Matching a desired minimum direct gap within a set of crystals of space group R-3m

Which of 10 crystals of space group R-3m has a minimum direct gap of 2.76 eV, within 0.10 eV? We answer this by calculating candidates one by one with r2SCAN in the unnamed plane-wave code. The crystal structures had been relaxed beforehand with PBE.

The following table gives the known mean atomic mass for every candidate.

| candidate | mean atomic mass (u) |
|---|---|
| CuAg3I4 | 111.8 |
| SiGe | 50.4 |
| Mg4HgO5 | 37.8 |
| Y3InN4 | 54.7 |
| Mg4CdO5 | 29.0 |
| CuAg3Br4 | 88.3 |
| Mg4Cd3O7 | 39.0 |
| Zn2Cd3O5 | 54.8 |
| CuAg3Cl4 | 66.1 |
| HfSnO4 | 60.2 |

The choice is guided by a trend seen in earlier results for crystals of space group R-3m: a higher mean atomic mass mostly comes with a smaller minimum direct gap.

The first candidate is SiGe, and its minimum direct gap comes out as 0.67 eV.

The value lies below the target, so the next candidate should have a lower mean atomic mass. We choose Mg4CdO5 (29.0 u) and obtain 2.93 eV.

A linear estimate from the last two results suggests a mean atomic mass near 30.6 u. The closest remaining candidate is Mg4HgO5, at 37.8 u, which yields 1.64 eV.

Here the search comes to an end without success. According to the guiding rule and the values computed so far, the wanted crystal should have a mean atomic mass from 29.0 u to 37.8 u, but no untried candidate lies in that range. The nearest result was that of Mg4CdO5, 2.93 eV.